**Target density for ZrNbPb2O6 (P4/mmm): search over the strain along [110] under uniaxial stress**

It is to be determined at which strain along [110] under uniaxial stress a density of 8.348 g/cm³ ± 0.005 g/cm³ is obtained for ZrNbPb2O6 (P4/mmm). PBEsol calculations are run in VASP for this. Runs may be carried out at -1.5, 0, +1.5 and +3 %, and at no other settings.

First, -1.5 % is tried. This gives 8.450 g/cm³.

It is known that stretching a crystal usually lowers its density. With the current value too high, the search was therefore moved to +1.5 %, which gave 8.380 g/cm³.

Linear estimation from the last two runs points to about +2.9 %, so +3 % is used as the nearest setting. This yields 8.348 g/cm³.

This result is accepted, as it falls within the tolerance of the target. The search required three runs.